## Selecting from crystals of space group I4_1/amd by band gap

Calculations with LDA in VASP, done for one candidate at a time, are used to find which of 11 crystals of space group I4_1/amd has a band gap of 3.793 eV, within 0.200 eV. From earlier calculations, the formation energy of every candidate is already known, as listed below.

\begin{tabular}{lr}
\hline
candidate & formation energy (eV/atom) \\
\hline
MgCuO2 & -1.92 \\
ZnCu2O4 & -1.01 \\
NaBiS2 & -0.83 \\
SnO2 & -1.97 \\
WB & -0.42 \\
HfO2 & -3.95 \\
ScInN2 & -1.11 \\
ThGeO4 & -3.16 \\
TiAl2 & -0.46 \\
NbO2 & -2.96 \\
ThO2 & -4.02 \\
\hline
\end{tabular}

Since earlier results for crystals of space group I4_1/amd show a smaller band gap mostly where the formation energy is higher, the candidates are chosen with this in mind. Starting with ScInN2, the calculation gives 1.690 eV. Since the result is too low, the next candidate has a lower formation energy. ThGeO4, with -3.16 eV/atom, gives 3.922 eV. Since the result falls within the tolerance of the target, this crystal is the answer and the search ends.